Finding the thickness of a hydrogen-capped film with (10-10) faces that gives SiC (wurtzite) the right band gap

This search looks for the thickness of a hydrogen-capped film with (10-10) faces that brings the band gap of SiC (wurtzite) to 3.04 eV, to within 0.04 eV, using rSCAN in VASP. The structures themselves were not optimized in this step but had already been relaxed with r2SCAN. Because runs can only be performed at 5.4, 8, 10.7 and 13.4 Å, the question comes down to choosing among these settings.

To begin with, a run at 10.7 Å gives 3.15 eV.

That is too high, but a single run does not reveal which way to go, so a second run follows at 13.4 Å. It gives 3.02 eV.

With that, the target of 3.04 eV is met within the tolerance, and two runs turned out to be enough.